## Searching among crystals that contain zinc for a chosen minimum direct gap

Which of 11 crystals that contain zinc has a minimum direct gap of 3.497 eV, within 0.100 eV? The minimum direct gap is calculated with vdW-DF2 in SIESTA 5.4.2, one candidate at a time.

For each candidate, the formation energy is already known from previous calculations:

\begin{tabular}{lr}
\hline
candidate & formation energy (eV/atom) \\
\hline
Zn2As2O7 (C2/m) & -1.36 \\
ZnSnO2 (P4mm) & -1.47 \\
RbKZn2F6 (Fm-3m) & -2.92 \\
MgZn3Se2S2 (P3m1) & -1.13 \\
Ta2Zn2O7 (C2/m) & -2.73 \\
Mg3Zn5O8 (Amm2) & -2.23 \\
Li2ZnCdF6 (R3) & -3.02 \\
Mg3Zn5O8 (Pm) & -2.23 \\
Mg3Zn5O8 (Cm) & -2.23 \\
Zn2P2O7 (C2/m) & -2.08 \\
Mg3Zn5O8 (C2) & -2.23 \\
\hline
\end{tabular}

Earlier results for crystals that contain zinc show that those with a higher formation energy mostly have a smaller minimum direct gap, and this guides the choice among the candidates.

The first candidate is Mg3Zn5O8 (C2), whose minimum direct gap comes out as 1.775 eV. Since the value is too low, the next candidate should have a lower formation energy. Li2ZnCdF6, with -3.02 eV/atom, gives 3.965 eV. The target should lie near a formation energy of -2.85 eV/atom, by a straight line through the last two results. RbKZn2F6 has -2.92 eV/atom, the nearest value left. The calculation gives 3.986 eV. Despite its formation energy, RbKZn2F6 leaves the value further from the target than before. The guide is imperfect, and the search goes on from here. With the value above the target, Ta2Zn2O7 is chosen for its higher formation energy of -2.73 eV/atom. Its result is 3.455 eV. With this value close to 3.497 eV, the search has found its crystal after four runs.